The task in this entry is to find the biaxial strain in the (001) plane at which the minimum direct gap of Si (diamond) comes to 1.06 eV, with a tolerance of 0.01 eV. I use SCC-DFTB in DFTB+ 25.1. For this question I am restricted to runs at -1, -0.5, 0, +0.5 and +1 %.

I start at 0 % and obtain 1.27 eV. Too high. To find the direction I need a second point, and at +1 % I obtain 1.06 eV. So +1 % is the answer, with 1.06 eV, reached in two runs.